Matching a required minimum optical phonon frequency among crystals of space group P-43m that contain phosphorus

Goal: a minimum optical phonon frequency of 79 cm⁻¹, within 10 cm⁻¹, among 10 crystals of space group P-43m that contain phosphorus. Candidates are run singly with GFN1-xTB in tblite. Earlier calculations give the bulk modulus for each candidate:

| candidate | bulk modulus (GPa) |
|---|---|
| In4SbP3 | 62.3 |
| B4P3N | 195.6 |
| Ga4As3P | 60.6 |
| Al4SbP3 | 72.5 |
| Al4AsP3 | 69.7 |
| B4PN3 | 292.7 |
| GaB3P4 | 123.6 |
| In4As3P | 56.0 |
| Al3InP4 | 69.4 |
| Al4As3P | 68.4 |

The choice is guided by earlier results for crystals of space group P-43m that contain phosphorus: where the bulk modulus is higher, the minimum optical phonon frequency is mostly higher as well.

Al4As3P is calculated first and gives 66 cm⁻¹.

Al4SbP3 follows, chosen for its higher bulk modulus of 72.5 GPa. Result: 74 cm⁻¹.

With this result inside the tolerance, this crystal is the answer. The search ends.